I ask at which share of Ge replaced by C the mean nearest-neighbour distance of Si4Ge3Sn (Pm) reaches 2.184 Å, within 0.030 Å, and answer this with r2SCAN calculations in VASP. For this question I was limited to 0, 33.3, 66.7 and 100 %.

I start at 0 % and obtain 2.410 Å. My first result, obtained at one limit of the settings, exceeded the target. With only one direction left to explore, I ran 66.7 % next and obtained 1.979 Å.

From a linear estimate based on the last two runs, I expect the target near 35 %. I run the closest available setting, 33.3 %, and obtain 2.189 Å. This matches the target of 2.184 Å within the tolerance, so I stopped the search after three runs.